The aim was to find the pressure at which the lattice parameter a of BP (zinc blende) reached 4.49 Å, within 0.01 Å. This was answered with PET-MAD-S 1.6 calculations in UPET. Runs were possible only at the following settings: 0, 5, 10 and 20 GPa.

At 0 GPa, the first run gave 4.54 Å. So far the value had been too high. It is known that pressure usually shortens the lattice parameters. On that basis 10 GPa was chosen next, and it gave 4.46 Å. From the last two runs, a linear estimate pointed to about 6.2 GPa. At 5 GPa, the nearest setting available, the result was 4.50 Å. The result fell within the tolerance, and no further runs were needed.